### Finding the biaxial strain in the (100) plane that gives WMoTe2S2 (Cm) a target density

Using rev-vdW-DF2 in Quantum ESPRESSO, the biaxial strain in the (100) plane was adjusted from run to run to bring the density of WMoTe2S2 (Cm) to 7.31 g/cm³, within 0.01 g/cm³. The available settings are limited to -0.75, 0, +0.75 and +1.5 %.

The first run, at 0 %, gives 7.44 g/cm³. It is known that stretching a crystal usually lowers its density. As the value at this point was too high, +0.75 % was chosen next and returned 7.37 g/cm³. From a linear estimate the target should lie at roughly +1.39 %. The run is made at +1.5 %, the closest available setting, and returns 7.31 g/cm³. This is within the tolerance of the target, so the search ends here.